Adjusting pressure to bring WS2 (R3m) to a target band gap

I search for the pressure that gives WS2 (R3m) a band gap of 0.646 eV (tolerance 0.010 eV), calculating with LDA (VWN) in FLEUR. The structures were relaxed beforehand with PBE+D3(BJ), not with the method used here. The settings available to me are 0, 1.5, 3 and 4.5 GPa, and no others.

Starting point: 1.5 GPa, giving 0.725 eV.

The value is above the target, but one point is not enough to know which way to go. At 0 GPa I get 0.826 eV.

From a straight line through the last two runs the target should lie at about 2.7 GPa. At 3 GPa, the closest I can use, I get 0.646 eV.

This is close enough to 0.646 eV, and the search ends.